# Selecting a crystal from crystals of space group R3 that contain nitrogen by its band gap

Goal: one of 14 crystals of space group R3 that contain nitrogen with a band gap of 0.7 eV, within 0.1 eV. Candidates are calculated singly with PBEsol in Quantum ESPRESSO 7.5. The table gives the mean nearest-neighbour distance of each candidate, taken from earlier calculations.

```
candidate    mean nearest-neighbour distance (Å)
Hf3Si3N8                                  1.8046
Zr3Si3N8                                  1.8080
Ge3Sn3N8                                  1.8952
Cd2Ge2Br3N3                               2.1917
Hf3Sn3N8                                  2.0397
W2MoN3                                    1.9808
Ti3Si3N8                                  1.7828
GaIn3C6N12                                1.3978
Si3Sn3N8                                  1.8070
Ta5NbN6                                   1.9688
Zr3Ge3N8                                  1.8980
Cd2Ge2I3N3                                2.2837
Al5BN6                                    1.7605
CsCdN3O6                                  1.5286
```

The choice follows what earlier results show for crystals of space group R3 that contain nitrogen, namely that the band gap tends to fall as the mean nearest-neighbour distance rises. For Cd2Ge2Br3N3, the first candidate, the band gap comes out as 0.0 eV. The result is below the target. Next is W2MoN3, with a smaller mean nearest-neighbour distance of 1.9808 Å, which gives 0.0 eV. Below the target. A crystal with a smaller mean nearest-neighbour distance comes next, Ge3Sn3N8 with 1.8952 Å, giving 0.7 eV. The result lies within the tolerance, so this crystal is the one sought.